To find which of 12 crystals of space group P4/mmm has an elastic constant C33 of 316.23 GPa within 20.00 GPa, candidates are calculated singly with SevenNet-0 in SevenNet.

Earlier calculations provide the mean nearest-neighbour distance of all candidates. They are listed here.

```
candidate,mean nearest-neighbour distance (Å)
Nb2CN,2.236
TiTaCo2,2.567
CaYPS,2.841
LiAgF2,2.322
FeHgPt2,2.676
NbVZn6,2.724
TiNbC2,2.210
BaSr2Hf3O9,2.244
Sr2NbSnO6,2.222
VRuSi4,2.492
NiPt,2.641
TaAlCo2,2.562
```

The choice among crystals of space group P4/mmm is guided by earlier results. Within crystals of space group P4/mmm, a larger mean nearest-neighbour distance mostly comes with a lower elastic constant C33.

1. For LiAgF2, the first candidate, the elastic constant C33 comes out as 89.59 GPa.
2. Too low, so the search moves to a smaller mean nearest-neighbour distance. TiNbC2, with 2.210 Å, gives 567.37 GPa.
3. By a straight line through the two latest results, the target lies near a mean nearest-neighbour distance of 2.269 Å. The nearest remaining candidate is BaSr2Hf3O9, with 2.244 Å, which gives 324.05 GPa.

This crystal satisfies the target, and no further candidates are needed.